The question for Ga2O3 (R-3c) is this: at which strain along [1-100] under uniaxial stress does its band gap come to 2.610 eV, within 0.006 eV? Calculations with PBEsol+D3 in GPAW will tell us. The crystal structures used here had been relaxed beforehand with PBEsol. In answering this, we are restricted to the settings at which a run can be made, namely -1.5, -0.75, 0, +0.75 and +1.5 %.

The search opens with a run at −0.75 %, which gives 2.720 eV.

This is too high, and a single run does not tell us which way to move, so we make a second run at −1.5 %. It gives 2.737 eV.

The last step went the wrong way, so we turn to the other side, to 0 %. It gives 2.696 eV.

Since the last step helped but did not reach the target, we go further, to +0.75 %, where the calculation gives 2.654 eV.

A straight line through the last two runs reaches the target at about +1.54 %. The nearest available setting is +1.5 %, which gives 2.612 eV.

The result therefore lies close enough to the target of 2.610 eV, and we stop after five runs.

To summarise the procedure, the table lists every run described so far, in the sequence in which it was performed.

```
strain (%)	band gap (eV)
-0.75	2.720
-1.5	2.737
0	2.696
0.75	2.654
1.5	2.612
```